**Screening of crystals of three elements for a wanted volume per atom**

Calculations with PBE in GPAW 26.7.0 are made for one candidate at a time, to find which of 12 crystals of three elements has a volume per atom of 10.7 Å³ within 0.6 Å³. Known values of the mean atomic mass are given for all candidates in the following table.

```
candidate     structure  mean atomic mass (u)
Si3GeSn4           Pmm2                    79
Ta2AsP            P-6m2                   117
TaAsP              P2/c                    96
LaPtBi     half-Heusler                   181
SrCaGe             Pnma                    67
NaTaO3           P4/mbm                    50
HfTa3Si4             Pm                   104
GaAl3As4             Pm                    56
ZnGeN2             P3m1                    42
Cu6PdSn          P4/mmm                    76
ScCrO3              R32                    29
Zr3TiN2            Imma                    58
```

Earlier results for crystals of three elements indicate that a higher mean atomic mass mostly comes with a larger volume per atom, and the candidates are chosen with this in mind. A volume per atom of 17.2 Å³ is obtained for the first candidate, TaAsP. Too high a value is obtained, so the search moves to a lower mean atomic mass. For Zr3TiN2, with 58 u, the result is 15.2 Å³. As the value is too high, ScCrO3 is calculated next, its mean atomic mass being lower at 29 u. The result is 10.9 Å³. The target is met by this crystal, so no further candidates are examined.